We searched for the pressure that brings the mean nearest-neighbour distance of GaN (wurtzite) to 1.928 Å within 0.002 Å, using PBE in Quantum ESPRESSO 7.5. Runs are available only at 0, 4, 8 and 12 GPa.

First result: 1.968 Å, at 0 GPa. 8 GPa is run next, because the value is too high and pressure usually brings the atoms closer together. It gives 1.941 Å. From a straight line through the last two runs, the estimate is 11.9 GPa. The run at 12 GPa, nearest to it, gives 1.929 Å. That is within tolerance, so no further run is needed. The search took three runs.